Finding the share of Ni replaced by Co at which Ni3PtGe4 (Pm) has a desired density

The aim was to find the share of Ni replaced by Co at which Ni3PtGe4 (Pm) attained a density of 9.863 g/cm³ within 0.010 g/cm³. Calculations were performed with PBEsol in VASP. Only the settings 0, 33.3, 66.7 and 100 % were available for the calculations.

The search began at 33.3 %, which gave 9.983 g/cm³. As the value lay above the target and its dependence on the setting was not yet known, a second point at 66.7 % was calculated. It gave 10.046 g/cm³.

The previous step moved away from the target. A run on the opposite side, at 0 %, yielded 9.867 g/cm³. This value fell within the tolerance, so the search was concluded after three runs.